This search looks for the biaxial strain in the (001) plane at which the density of TiNiSi (Pnma) comes to 5.679 g/cm³, within 0.020 g/cm³, using PBEsol in the unnamed code. The search is limited to the settings -2, -1, 0, +1 and +2 %.

The search begins at 0 %, with a result of 5.825 g/cm³.

Because stretching a crystal usually lowers its density, a result that is too high points to +2 % as the next setting. That run gives 5.674 g/cm³.

This lies within the tolerance of the target, so the search ends here.

Between the runs, exactly 5.679 g/cm³ corresponds to about +1.93 % by interpolation.